**Transverse speed of sound screening across crystals of two elements**

The task is to find which of 11 crystals of two elements has a transverse speed of sound of 2.530 km/s, within 0.080 km/s. Single-candidate runs with PET-OMAD-S in UPET 0.3.1 are used.

For each candidate, the volume per atom from earlier calculations is as follows.

```
candidate   structure  volume per atom (Å³)
TaCo3      Cu3Au type                  11.5
Pt5Te4         P2_1/c                  21.5
NaPb           P4/mmm                  27.4
CaAg3      Cu3Au type                  19.6
CaTe        rock salt                  31.1
W3Mo            Fm-3m                  15.6
AlP         rock salt                  15.9
LiLa3      Cu3Au type                  30.8
TiAu           P4/nmm                  16.4
SiSn        rock salt                  21.7
V3Ge            Pm-3n                  13.0
```

The selection uses a trend seen in earlier results for crystals of two elements: a larger volume per atom mostly comes with a lower transverse speed of sound. Run 1: NaPb, transverse speed of sound 1.343 km/s. The value is below the target. The next candidate, CaAg3, has a smaller volume per atom (19.6 Å³) and gives 1.016 km/s. The result for CaAg3 moved away from the target, against the rule of thumb. The volume per atom is therefore not all that counts. The search continues. Since the result falls short of the target, the search turns to TaCo3, whose volume per atom is smaller, at 11.5 Å³. Its result is 3.378 km/s. A straight line through the previous two results gives a volume per atom of about 14.4 Å³ for the target. Next is W3Mo (15.6 Å³), the nearest remaining, with 2.560 km/s. This meets the target within the tolerance, and the search among the crystals ends here.